Which of 14 crystals of three elements has a band gap of 2.05 eV, within 0.10 eV? To answer this, the band gap of one candidate after another is calculated with PBE0@PBE in GPAW. The geometries of the crystals come from an earlier relaxation with PBEsol. The table below gives the known mean atomic mass of every candidate.

| candidate | structure | mean atomic mass (u) |
|---|---|---|
| HfSn3O8 | Cmmm | 55.2 |
| Be4TeS3 | P-43m | 32.5 |
| SrMgO2 | P4/mmm | 36.0 |
| Si2CN4 | Aea2 | 17.7 |
| Si5PbC6 | P31m | 35.0 |
| TaAlO4 | Cmmm | 45.3 |
| SrCaO2 | P-6m2 | 39.9 |
| KTlBr2 | P-3m1 | 100.8 |
| LiNO2 | Imm2 | 13.2 |
| Ca4S3O | Pm-3m | 34.1 |
| ZrPtGe | half-Heusler | 119.6 |
| GeSnO4 | I-4m2 | 42.6 |
| CdHg2Te3 | C2 | 149.4 |
| AlGaO3 | R-3c | 28.9 |

In earlier results for crystals of three elements, candidates with a higher mean atomic mass have mostly had a smaller band gap. This is used here to narrow the choice. For SrMgO2, the first candidate, the result is 4.18 eV. As the result exceeds the target, we turn to a crystal with a higher mean atomic mass, namely KTlBr2 (100.8 u), which yields 4.74 eV. The calculation for KTlBr2 did not follow the rule of thumb, as its result lies further from the target. The mean atomic mass is thus only a rough guide, and the search proceeds. Since the last result is too high, CdHg2Te3 is chosen next for its higher mean atomic mass of 149.4 u. The calculation gives 1.40 eV. Since the last result is too low, ZrPtGe is chosen next for its lower mean atomic mass of 119.6 u. The calculation gives 2.08 eV. Its result matches the target of 2.05 eV within the tolerance, so the search stops after four runs with this crystal.